The target is a volume per atom of 24.00 Å³ ± 0.04 Å³ for AlGa3In4As2P6 (Pm). The biaxial strain in the (001) plane is varied and each setting is evaluated with PBE in VASP 6.6.1. Calculations are available only at the following settings: -2.4, -1.6, -0.8 and 0 %.

The first setting, -2.4 %, yields 23.44 Å³. The result so far is too low. Given that stretching a crystal usually gives it more volume, -0.8 % is chosen next and yields 24.02 Å³. This meets the target of 24.00 Å³ within tolerance, and the search stops.